The aim is to find, among 9 crystals of three elements, a crystal whose elastic constant C11 is 101 GPa to within 10 GPa. Candidates are calculated one after another using MACE-MPA-0 in MACE. The mean nearest-neighbour distance of each candidate is known from earlier calculations and is listed below.

| candidate | mean nearest-neighbour distance (Å) |
|---|---|
| Cd7Se5S2 (R-3m) | 2.8272 |
| NbCrN2 (R-3m) | 2.0959 |
| Ir2RuSi6 (P-3m1) | 2.4587 |
| ZrCoO3 (R-3) | 2.0683 |
| LuMgZn2 (Heusler) | 2.9308 |
| MgCu4O5 (R3m) | 1.9621 |
| MgSiAs2 (R-3m) | 2.6022 |
| ZnCd4O5 (I4/mmm) | 2.2582 |
| AlRhRu (P3m1) | 2.5787 |

In earlier results for crystals of three elements, the mean nearest-neighbour distance and the elastic constant C11 mostly move in opposite directions, so that a larger mean nearest-neighbour distance tends to accompany a lower elastic constant C11. This informs the choice of candidate.

The search starts with ZnCd4O5, and the result is 186 GPa.

Since the value exceeds the target, the next candidate has a larger mean nearest-neighbour distance. This is AlRhRu (2.5787 Å), which yields 379 GPa.

AlRhRu does not follow the expected trend: its result lies further from the target. This shows that mean nearest-neighbour distance is not all that counts. The search continues. Being too high, the last result points to a larger mean nearest-neighbour distance. LuMgZn2, with 2.9308 Å, is calculated next and gives 96 GPa.

This candidate satisfies the target within the tolerance, which completes the search after three runs.